This section describes a search among 12 crystals of space group P-3m1 for a reflectance at 589 nm of 7.75 % (tolerance 0.50 %). Candidates were calculated sequentially with r2SCAN in VASP.

The following table lists, for each candidate, the minimum direct gap established in earlier calculations.

```
candidate  minimum direct gap (eV)
Mg4ZnSnO6                    1.023
LaYAl2O6                     4.399
Mg4ZnHgO6                    1.494
BaHfN2O8                     3.726
CaAg2S2                      1.263
BaHfAs2O8                    4.679
BaHfP2O8                     5.253
BaHfSb2O8                    3.150
Al7InN8                      4.531
LuYN2                        0.973
Mg4ZnCdO6                    2.812
LaScAl2O6                    4.266
```

For crystals of space group P-3m1, earlier calculations indicate that the reflectance at 589 nm is mostly lower where the minimum direct gap is larger. This relation informed the order in which candidates were examined.

The first calculation, for BaHfSb2O8, yields a reflectance at 589 nm of 9.46 %. This is too high, so a crystal with a larger minimum direct gap was chosen next: BaHfN2O8, with a minimum direct gap of 3.726 eV. It gives 8.72 %. From the last two results, a linear estimate gives a minimum direct gap of approximately 4.481 eV. Among the candidates not yet calculated, Al7InN8 (4.531 eV) is nearest, and its value is 15.80 %. The result for Al7InN8 moved away from the target, contrary to the rule of thumb, so the minimum direct gap is evidently not the only factor. Being above the target, this result points to a larger minimum direct gap. BaHfP2O8, with 5.253 eV, was therefore calculated next and gives 6.92 %. The last two results, connected by a straight line, point to a minimum direct gap of around 5.186 eV. Of those remaining, BaHfAs2O8 lies nearest at 4.679 eV and yields 8.06 %. This crystal is therefore the one sought, and the search ends here.